## Setting the bulk modulus of Nb (bcc) through the share of Nb replaced by Ta

The task was to find, by calculation with PBE in GPAW, the share of Nb replaced by Ta at which Nb (bcc) has a bulk modulus of 197 GPa within 1 GPa. Keep in mind that we can run it at 0, 25, 50, 75 and 100 %, and at no other setting.

The first run was at 75 %, with a result of 191 GPa. This is below the target, but a single run doesn't show which way to move. A second run at 50 % gave 183 GPa. Drawing a straight line through the last two results puts the target at roughly 94 %. The closest setting I could use was 100 %, and it gave 197 GPa. That meets the target within the tolerance, so there was no need to go further. In all, the search used three runs.